The search covers 13 crystals of space group Amm2. Target: a volume per atom of 41.49 Å³, within 0.80 Å³. Each candidate is calculated in turn, with AM05 in VASP.

For every candidate, the mean atomic mass is already known:

\begin{tabular}{lr}
\hline
candidate & mean atomic mass (u) \\
\hline
TaAl2CoNi2 & 69 \\
TaCr2WP4 & 74 \\
Nb2WCN2 & 68 \\
Al3NiCuRu & 51 \\
La4Se3S2O2 & 81 \\
Ti2Mo2Si5Ge3 & 54 \\
Nb2VCN2 & 46 \\
InTlPb2I6 & 150 \\
LiNi3Cu3Sn & 62 \\
TiNb2CN2 & 46 \\
Ta3VO10 & 54 \\
In12FeOs3 & 125 \\
Ta3VSe10 & 99 \\
\hline
\end{tabular}

The choice is guided by earlier results for crystals of space group Amm2. There, a higher mean atomic mass usually means a larger volume per atom. The opening candidate, Nb2VCN2, yields 10.19 Å³. The value lies below the target. A candidate with a higher mean atomic mass is needed. In12FeOs3, at 125 u, gives 21.83 Å³. That is too low. The next candidate has a higher mean atomic mass: InTlPb2I6, at 150 u. It gives 41.16 Å³. This is the crystal that was looked for. The search took three runs.